# The thickness of a film with (100) faces at which W2MoSi6 (C2/m) attains a chosen density of states near the Fermi level

Using GPAW with PBE, we looked for the thickness of a film with (100) faces at which W2MoSi6 (C2/m) attains a density of states near the Fermi level of 0.573 states/eV per atom, accepting results within 0.040 states/eV per atom. Runs are available at 3.9, 7.9, 11.8 and 15.7 Å and at no other settings.

At 11.8 Å, the starting point, the result is 0.475 states/eV per atom.

Since the result is too low and one run alone does not show the direction, a second run followed at 3.9 Å. It yields 1.119 states/eV per atom.

The results at 3.9 Å and 11.8 Å lie on either side of the target, so 7.9 Å, which lies between them, is the next setting to try. It gives 0.578 states/eV per atom.

That result lies within the tolerance, and no further runs were needed. The search took three runs in total.